This section records a search for the share of Ti replaced by Sr at which the distance to the site's neighbours of Ti (hcp) equals 3.0620 Å to within 0.0030 Å. All runs used r2SCAN in the unnamed code. Calculations are possible at 0, 2.08, 3.12 and 5.56 % only, and at no other setting.

At 5.56 %, the first run gives 3.0693 Å. At the extreme setting used first, the result was too high. I therefore turned to the remaining side and ran 3.12 %, which gives 3.0609 Å. The result meets the target of 3.0620 Å within the tolerance, so the search ends after two runs.